The volume per atom of BaO (rock salt) is to reach 30.882 Å³, within 0.500 Å³, by a suitable choice of share of O replaced by S. Calculations with MACE-MPA-0 in MACE find it. We may compute the crystal at 0, 25, 50 and 75 % and at no other setting.

We begin at 25 % and obtain 25.270 Å³. This is too low, and one run cannot show which way to go, so a second run is made at 0 %. It gives 21.845 Å³. The last two runs, joined by a straight line, meet the target at about 66 %. At 75 %, the nearest setting, the result is 31.146 Å³. Close enough to 30.882 Å³, within the tolerance. Done.